We sought the pressure at which the mean nearest-neighbour distance of Si3Ge4Sn2C (P3m1) reaches 2.3214 Å, within 0.0030 Å, using PBE calculations in CP2K. Calculations are available only at 0, 2, 4 and 8 GPa.

The initial run at 0 GPa resulted in 2.3604 Å.

So far the result is too high. It is known that pressure usually brings the atoms closer together. The search therefore moves to 4 GPa. There the value is 2.3232 Å. This lies within the tolerance of the target value. No further runs are needed.